At which strain along [100] under uniaxial stress does the density of Hf3Ti2NbN6 (Amm2) reach 10.13 g/cm³, within 0.02 g/cm³? Calculations with PET-MAD-S 1.6 in UPET answer this. Runs could be performed at 0, +1.5, +3 and +4.5 % and at no other settings.

At 0 %, the first run yields 10.22 g/cm³. Here the value was too high, and stretching a crystal usually lowers its density. The next setting chosen on that basis was +1.5 %, giving 10.12 g/cm³. The result falls within the tolerance, which concluded the search.